## Finding the biaxial strain in the (110) plane at which NaLaSn2O6 (I-42m) reaches a set band gap

Using PBE+D3 in SIESTA, runs at several settings of biaxial strain in the (110) plane are made until the band gap of NaLaSn2O6 (I-42m) lies within 0.030 eV of 1.669 eV. The crystal structures were relaxed beforehand with another method, PBEsol. Results can be obtained for -2, -1, 0, +1 and +2 %, and for no other settings.

A first calculation at 0 % yields 1.847 eV.

One run cannot tell which way lowers the value, so the next is at -2 %. It gives 2.059 eV.

A straight line through the last two runs reaches the target at about +1.7 %. The nearest available setting is +2 %, which gives 1.520 eV.

Next comes +1 %, the available setting nearest to +0.9 %, where a straight line through the last two runs reaches the target. It gives 1.682 eV.

Here the result meets the target of 1.669 eV within the tolerance, and the search is finished.